A target mean nearest-neighbour distance among crystals that contain phosphorus

Among 10 crystals that contain phosphorus, we search for one whose mean nearest-neighbour distance is 2.8613 Å within 0.0300 Å. The candidates are calculated one by one with MS0, using VASP. For every candidate we already know the mean atomic mass, as listed below.

```
candidate	structure	mean atomic mass (u)
Al2InSb2P	P3m1	73.9
InB2SbP2	P3m1	53.4
Ga2BP3	Cmc2_1	40.5
SrZrPI	R3m	84.2
BaZrPI	R3m	96.6
P2SeO2	I4/mmm	34.6
Ga3SbAsP	Imm2	72.8
CaZrPI	R3m	72.3
GaB2SbP2	P3m1	45.8
CsZn4AsP2	P4/mmm	66.4
```

Earlier results for crystals that contain phosphorus show that those with a higher mean atomic mass mostly also have a larger mean nearest-neighbour distance. We used this to guide the choice of candidates. The first candidate is Ga2BP3, and its mean nearest-neighbour distance comes out as 2.1029 Å. Since the value is too low, the next choice is SrZrPI, with a higher mean atomic mass of 84.2 u. Its result is 2.8478 Å. The result for SrZrPI is 2.8478 Å, close enough to 2.8613 Å. That ends the search after two runs.